Crystals of space group Pmma that contain oxygen with a prescribed mean nearest-neighbour distance

The target is a mean nearest-neighbour distance of 1.92 Å, within 0.01 Å, among 11 crystals of space group Pmma that contain oxygen. Each candidate is calculated in turn with PBE, using VASP 6.6.1.

Below, the candidates appear with their mean atomic mass, which is known in advance.

\begin{tabular}{lr}
\hline
candidate & mean atomic mass (u) \\
\hline
ZnCdGeO4 & 44.92 \\
LaTiNO2 & 46.56 \\
KLaZr2O6 & 45.64 \\
LuScAl2O6 & 36.99 \\
VWO5 & 44.97 \\
ZrSiO4 & 30.55 \\
HfSiO4 & 45.10 \\
CrSeO6 & 28.37 \\
WSeO6 & 44.85 \\
ZnGeSnO4 & 45.82 \\
TiWO5 & 44.53 \\
\hline
\end{tabular}

Within crystals of space group Pmma that contain oxygen, earlier results link a higher mean atomic mass to a larger mean nearest-neighbour distance in most cases, which guides the choice of candidates.

1. Starting with ZnGeSnO4 gives 2.06 Å.
2. With the result too high, LuScAl2O6 is chosen for its lower mean atomic mass of 36.99 u. It returns 1.94 Å.
3. Since the result exceeds the target, ZrSiO4 follows, its mean atomic mass being lower at 30.55 u. The result is 1.73 Å.

Search outcome: based on the results so far and the rule that guided the search, the wanted crystal should have a mean atomic mass between 30.55 u and 36.99 u. None of the untried candidates falls in that range. The closest result was that of LuScAl2O6, at 1.94 Å.